Which of 10 molybdenum-doped crystals has a maximum gap near the Fermi level within 0.090 eV of 0.477 eV? Candidates are calculated one by one with r2SCAN+rVV10 in the unnamed plane-wave code.

Earlier calculations give the distance to the site's neighbours for every candidate, as shown in the following table.

```
candidate  crystal structure                      defect  mean distance to neighbours (Å)
Si                      Cmcm  Mo-doped, cell of 36 atoms                             2.44
InSe                P6_3/mmc  Mo-doped, cell of 32 atoms                             2.73
CdSiP2                 I-42d  Mo-doped, cell of 40 atoms                             2.36
Al2GaInO6                 R3  Mo-doped, cell of 40 atoms                             2.09
ZrS2               CdI2 type  Mo-doped, cell of 27 atoms                             2.48
Cu2O                   Pn-3m  Mo-doped, cell of 48 atoms                             2.09
LaAlO3                  R-3c  Mo-doped, cell of 40 atoms                             2.05
KLi4NbO5                 P-1  Mo-doped, cell of 44 atoms                             1.94
GeBi2Te4                R-3m  Mo-doped, cell of 28 atoms                             2.87
ZnTe             zinc blende  Mo-doped, cell of 32 atoms                             2.64
```

The candidates are molybdenum-doped crystals. For such molybdenum-doped crystals, earlier results link a larger distance to the site's neighbours with a smaller maximum gap near the Fermi level in most cases. The choice relies on this link.

The first calculation, for Mo-doped CdSiP2, yields a maximum gap near the Fermi level of 0.771 eV. Above target. Next is Mo-doped Si, chosen for its larger distance to the site's neighbours (2.44 Å), with the result 0.439 eV. The result matches the target of 0.477 eV within the tolerance, so this crystal is the one sought.